Which value of the biaxial strain in the (0001) plane gives BaTiO3 (R3m) the required electronic permittivity

In this exercise we ask at which biaxial strain in the (0001) plane the electronic permittivity of BaTiO3 (R3m) reaches 5.62, within 0.02. We answer it with PBE calculations in VASP. For this exercise, a calculation can be done at -2, -1, 0, +1 and +2 %, but not in between or beyond these values.

As a starting point we take +1 %, which gives 5.41.

Since the result is too low and one point says nothing about the trend, we also try -1 %. This gives 5.62.

We are within the tolerance now, and the search stops.